## Adjusting the biaxial strain in the (11-20) plane to set the density of Li8HfO6 (R-3)

Using UPET 0.3.1 with PET-OMAD-S+D3(BJ), we search for the biaxial strain in the (11-20) plane at which the density of Li8HfO6 (R-3) comes to 4.50 g/cm³ within 0.01 g/cm³. Runs are only possible at the following settings: -2.4, -1.2, 0, +1.2 and +2.4 %.

We start at +1.2 %, which gives 4.29 g/cm³. So far the value is too low. Since stretching a crystal usually lowers its density, the next run moves to the side that this points to, with 0 %, and gives 4.36 g/cm³. From a linear estimate based on the last two runs, the target lies at about −2.4 %. Running at −2.4 %, the nearest available setting, yields 4.50 g/cm³. With the result inside the tolerance around the target of 4.50 g/cm³, the search is complete.